# Density of states near the Fermi level across crystals of space group Fmm2

Target: a density of states near the Fermi level of 0.592 states/eV per atom, within 0.010 states/eV per atom. The candidates are 10 crystals of space group Fmm2. We run PBEsol calculations in SIESTA 5.4.2, one crystal after another. The geometries come from an earlier relaxation with r2SCAN. Each candidate comes with a known mean atomic mass, shown here.

```
candidate,mean atomic mass (u)
V3MoSi2,50.82
Ti3MoSi2,49.29
ZrTa3Si2,115.04
Zr3MoSi2,70.97
Ta3NbSi2,115.32
TiTa3Si2,107.81
TaW3Mo,165.68
HfTa3Si2,129.58
W2MoSi4Ge2,80.14
Ta3MoSi2,115.83
```

For crystals of space group Fmm2, earlier results link mean atomic mass and density of states near the Fermi level. As the mean atomic mass rises, the density of states near the Fermi level usually falls. The choice follows that link.

First up is TiTa3Si2, with a density of states near the Fermi level of 0.615 states/eV per atom.

This is too high. So we pick a crystal with a higher mean atomic mass: ZrTa3Si2, at 115.04 u. It gives 0.591 states/eV per atom.

This crystal meets the target of 0.592 states/eV per atom within the tolerance. We stop here, after two runs.